# Matching a wanted lattice parameter b for RuPSe (P2_1/c) by adjusting the share of P replaced by Te

For RuPSe (P2_1/c), which share of P replaced by Te brings the lattice parameter b to 5.91 Å, within 0.01 Å? Each trial is a PBEsol calculation in the unnamed plane-wave code. The available settings are 0, 8.33, 12.5 and 25 %. There are no runs at any other setting.

Starting point: 25 %, which gives 6.00 Å. Too high at an extreme setting means the search can only move one way. The next run uses 8.33 % and returns 5.94 Å. Closer, but not there yet. Further in the same direction, at 0 %, we get 5.91 Å. Inside the tolerance. The search finishes after three runs.